**Determination of the biaxial strain in the (001) plane that sets the Fermi velocity of CdAg (CsCl type)**

The task is to find the biaxial strain in the (001) plane at which the Fermi velocity of CdAg (CsCl type) reaches 15.796 ×10⁵ m/s, within 0.006 ×10⁵ m/s. This is determined by calculations with SCAN in VASP 6.6.1. Settings other than 0, +0.75, +1.5 and +2.25 % cannot be run.

The first run, at 0 %, gives 15.701 ×10⁵ m/s. Run 1 was made at an extreme setting. Its result falls short of the target, which leaves the settings on one side as the only candidates. +1.5 % follows and yields 15.792 ×10⁵ m/s. This is within the tolerance, and the search ends.